One at a time, 8 films with (11-20) faces that contain phosphorus are calculated with WC in SIESTA until one reaches an electron affinity of 4.3 eV, within 0.1 eV. The crystal structures were relaxed beforehand with PBE. The band gap of every candidate is known from earlier calculations:

\begin{tabular}{lrrr}
\hline
candidate & crystal structure & film & band gap (eV) \\
\hline
GaBP2(11-20) & P3m1 & 8.8 Å & 0.6 \\
AlGa2P3(11-20) & P3m1 & 3.9 Å & 2.0 \\
Al2Ga3P5(11-20) & R3m & 3.9 Å & 2.0 \\
Al2In3As2P3(11-20) & R3m & 4.1 Å & 1.9 \\
ZnGeAsP(11-20) & R3m & 4.0 Å & 1.1 \\
GaAlP2(11-20) & R3m & 5.8 Å & 0.5 \\
In2SbP(11-20) & P3m1 & 4.4 Å & 1.7 \\
Ga2AsP(11-20) & R3m & 6.0 Å & 0.4 \\
\hline
\end{tabular}

Earlier results for films with (11-20) faces that contain phosphorus show that a larger band gap mostly goes with a smaller electron affinity. This guides the choice.

1. The search starts with GaAlP2(11-20), which gives 5.0 eV.
2. The value exceeds the target, which points to a larger band gap. ZnGeAsP(11-20), with 1.1 eV, gives 4.3 eV.

With this result, the crystal sought is found after two runs.